The task was to find which of 15 films that contain lithium had an ionisation energy of 4.94 eV, within 0.10 eV. The ionisation energy was calculated with HSE06@PBE in GPAW 26.7.0 for one candidate at a time. All crystals had first been relaxed with r2SCAN, and these structures were then used for the calculations. Earlier calculations had given the band gap for each candidate, as shown in the following table.

| candidate | crystal structure | film | band gap (eV) |
|---|---|---|---|
| Li3AlGa2Se3S3(010) | Cm | 5.5 Å | 2.603 |
| LiC(100) | Immm | 10.9 Å | 4.636 |
| LiBO2(010) | P2_1/c | 10.9 Å | 6.918 |
| LiNbO3(11-20) | R3c | 7.7 Å | 4.812 |
| Li2O(111) | antifluorite | 5.3 Å | 4.182 |
| Li2HCl(11-20) | R-3m | 5.0 Å | 4.372 |
| LiMgAs(110) | half-Heusler | 8.8 Å | 2.164 |
| Li9Bi2Sb(001) | Immm | 14.0 Å | 1.280 |
| Li2SO4(100) | P2_1/c | 8.1 Å | 7.572 |
| CaLi2SiO4(100) | I-42m | 7.6 Å | 5.373 |
| Li2GePbS4(100) | I-42m | 6.5 Å | 2.770 |
| Li2Se(110) | antifluorite | 4.3 Å | 3.984 |
| LiInSe2(010) | Pna2_1 | 12.6 Å | 2.722 |
| LiInO2(110) | I4_1/amd | 7.7 Å | 2.833 |
| Na5LiC6(010) | Imm2 | 12.1 Å | 4.657 |

Earlier results for films that contain lithium showed that those with a larger band gap mostly had a higher ionisation energy, and this was used to guide the choice of candidates.

1. First, Li2GePbS4(100) was calculated, giving an ionisation energy of 6.89 eV.
2. Because the result was too high, the search turned to a smaller band gap. LiMgAs(110), with a band gap of 2.164 eV, gave 4.94 eV.

Since this was close enough to 4.94 eV, this crystal was the one looked for and the search ended after two runs.